### Finding the biaxial strain in the (111) plane that gives BP (zinc blende) a wanted minimum direct gap

We want to find the biaxial strain in the (111) plane at which BP (zinc blende) attains a minimum direct gap of 3.158 eV, to within 0.040 eV. This is done with a series of calculations using PBEsol in VASP 6.6.1. A run is possible at each of -4.5, -3, -1.5 and 0 %, and these are the only settings we can use.

A first calculation at 0 % returns 3.374 eV.

An extreme setting was used for the first run, and the value it produced is too high. This leaves settings on one side only, and the natural next step is -3 %. That run gives 2.840 eV.

A linear estimate from the last two runs places the target at roughly -1.2 %, so the next run is at the nearest available setting, -1.5 %. It gives 3.132 eV.

This lies within the tolerance of the target, so the search ends here.